A search for a target strain normal to the plane of Ti2CoSi (F-43m) by adjusting the biaxial strain in the (001) plane

The question here is which biaxial strain in the (001) plane brings the strain normal to the plane of Ti2CoSi (F-43m) to -2.52 % within 0.30 %. It is answered with MACE-MPA-0 calculations in MACE 0.3.16. At settings other than -2, -1, +1 and +2 %, no runs could be done.

The search begins at +1 %, and the result there is -1.28 %.

Up to this point the value was too high. It is known that a crystal that is stretched in a plane usually gets thinner across it, so the search moved to +2 % and obtained -2.41 %. This is within the tolerance, so the search ended after two runs.